**Ta2NbCo12W (I4/mmm): volume per atom controlled by biaxial strain in the (001) plane**

We sought the biaxial strain in the (001) plane at which the volume per atom of Ta2NbCo12W (I4/mmm) reaches 11.414 Å³ within 0.010 Å³, using PBEsol calculations in GPAW 26.7.0. Calculations are available only at the following settings: -0.8, 0, +0.8 and +1.6 %.

The first run, at +1.6 %, gives 11.709 Å³. Because stretching a crystal usually gives it more volume, a value that is too high indicates on which side the target lies. The next run was therefore made at 0 % and yielded 11.512 Å³. A straight line through the last two runs reaches the target at about -0.80 %. The nearest available setting, -0.8 %, gives 11.414 Å³. The result is within the tolerance, so no further runs were required.